Aim: a crystal among 15 crystals that contain iron with a Debye temperature of 469.0 K, within 10.0 K. Method: MACE-MPA-0 in MACE, one candidate at a time. Before starting, I collect the known mean nearest-neighbour distance of each candidate from earlier calculations in a table.

```
candidate       structure  mean nearest-neighbour distance (Å)
MnFeNi               Fmm2                               2.5074
CrFeNi2              Pmmm                               2.4920
MnFePdPt             Pmmm                               2.6848
Fe3Ge          Cu3Au type                               2.5841
SrScFe4Ge4           C2/m                               2.4908
CrFeNi2              P4mm                               2.4647
Fe2Ni9Pt             Cmmm                               2.4822
Ti2MnAl2FePd2       P-4m2                               2.6073
TaFeO4              I-4m2                               1.9995
Ta4Fe4BiSb3         P-43m                               2.5571
FeN             rock salt                               2.0436
FeNi3Si4               R3                               2.3248
FeCoNi2              Pmm2                               2.4983
Fe2CoRh           Heusler                               2.5484
La2AlFeO6           Fm-3m                               2.0736
```

Earlier results for crystals that contain iron show that those with a larger mean nearest-neighbour distance mostly have a lower Debye temperature. I use this to guide the choice of the next candidate.

For the first candidate, SrScFe4Ge4, the result is 320.0 K. The value is below the target. I move to La2AlFeO6, whose mean nearest-neighbour distance is smaller (2.0736 Å), and obtain 563.9 K. With the result above the target, I go to a larger mean nearest-neighbour distance and calculate FeNi3Si4 (2.3248 Å). It gives 564.0 K. The result for FeNi3Si4 went against the expected direction, so the mean nearest-neighbour distance is not all that matters. I carry on with the search. With the result above the target, I go to a larger mean nearest-neighbour distance and calculate Fe2Ni9Pt (2.4822 Å). It gives 448.0 K. The linear estimate points to a mean nearest-neighbour distance of about 2.4537 Å. I take CrFeNi2 (P4mm), whose mean nearest-neighbour distance of 2.4647 Å is nearest among the remaining ones, and get 466.1 K. The result is close enough to 469.0 K, so this crystal is my answer.